This section determines, by PBEsol calculations in VASP 6.6.1, the pressure for which the lattice parameter a of YTaO4 (P-4m2) is 3.547 Å, within 0.001 Å. Runs are restricted to the settings 0, 2, 4 and 6 GPa.

The search begins at 0 GPa, where the result is 3.556 Å.

At this stage the result was too high. It is known that pressure usually shortens the lattice parameters. Accordingly, the search moved to 2 GPa, where the calculated value was 3.547 Å.

This result lies within the tolerance, and the search ended.